### Matching a wanted minimum direct gap within a set of crystals that contain magnesium

This search looks among 12 crystals that contain magnesium for one with a minimum direct gap of 1.81 eV, within 0.10 eV. Candidates are calculated one by one with PBE in CP2K. Relaxation of the structures was done earlier, with PBEsol. The following table lists the candidates with their mean atomic mass, known beforehand.

```
candidate           mean atomic mass (u)
MgSc2O4 (spinel)                      25
Mg4ZnO5 (C2/m)                        24
Mg3CdO4 (Cm)                          31
Mg3ZnO4 (P4/mmm)                      25
MgNb2O6 (P2_12_12)                    34
MgO (wurtzite)                        20
Mg6WTeO12 (R-3)                       32
Mg2GeSnO4 (Cm)                        38
MgZnO2 (Pmc2_1)                       30
MgZn5Te6 (R3)                         93
Mg3Zn2HgO6 (C2)                       42
MgZnCd2O4 (Pm)                        47
```

Earlier results for crystals that contain magnesium show a trend. Those with a higher mean atomic mass mostly have a smaller minimum direct gap. We use this to guide the choice.

The search begins with Mg6WTeO12. Its minimum direct gap is 3.54 eV.

This is too high, so the next candidate has a higher mean atomic mass: MgZnCd2O4, with 47 u. It gives 0.54 eV.

The last two results, on a straight line, put the target near 41 u in mean atomic mass. The nearest remaining candidate, Mg3Zn2HgO6 (42 u), gives 0.98 eV.

A straight line through the last two points suggests a mean atomic mass of about 33 u. The candidate left that comes nearest is MgNb2O6, with 34 u. It gives 3.05 eV.

By a linear estimate, the target needs a mean atomic mass of about 39 u. Among the remaining crystals, Mg2GeSnO4 is closest at 38 u. Its result is 2.19 eV.

This search closes without a result. The target is 1.81 eV. The results so far place the wanted mean atomic mass between 38 u and 42 u. No untried candidate has a value there. The best result was 2.19 eV, for Mg2GeSnO4.